The task is to find the thickness of a film with (110) faces at which LaTe (rock salt) has a mean nearest-neighbour distance of 3.132 Å, within 0.001 Å. The calculations use PBEsol in VASP. Results can be obtained at 6.8, 9, 11.3 and 13.6 Å only.

The search begins at 13.6 Å, which gives 3.144 Å. At the extreme setting of the first run, the value is too high. This leaves settings on one side only. The search moves to 11.3 Å. It gives 3.135 Å. The step helped but did not reach the target. A further step to 6.8 Å gives 3.119 Å. The results at 6.8 Å and 11.3 Å lie on either side of the target. The run at 9 Å lies between them and gives 3.132 Å. The result is close enough to the target. No further runs are needed.